At what biaxial strain in the (001) plane would the density of LaNiHgSi (Cmmm) reach 8.577 g/cm³, within 0.010 g/cm³? Calculations with PET-OMat-S in UPET were used to find out. Only a fixed set of settings was available for the simulations: -1, 0, +1 and +2 %.

Starting at +1 %, the calculation returned 8.437 g/cm³.

With the current value too low, the search drew on a basic fact: stretching a crystal usually lowers its density. Following it, the next run was made at 0 % and gave 8.508 g/cm³.

Drawing a straight line through the two latest results suggested about −1.0 %. The nearest setting, −1 %, gave 8.583 g/cm³.

With that, the target of 8.577 g/cm³ was met, and the search stopped.